### Notes on pressure and the target volume per atom of GaBP2 (P-4m2)

The volume per atom of GaBP2 (P-4m2) should come to 15.617 Å³ (tolerance 0.040 Å³). The pressure is varied, and each setting is calculated with PBE in CP2K. We can set up runs at 0, 1.5, 3 and 4.5 GPa and at no other setting.

At 0 GPa the result is 15.942 Å³. So far the value is too high. Known from physics: pressure lowers the volume per atom. Next run uses 3 GPa and gives 15.529 Å³. Between 0 GPa and 3 GPa the value must cross the target. At 1.5 GPa the result is 15.728 Å³. Between 1.5 GPa and 3 GPa the result passes 15.617 Å³, yet both miss the tolerance. There is no setting in between. Best available: 3 GPa, giving 15.529 Å³. By a straight line between the two, the target would be reached at roughly 2.3 GPa.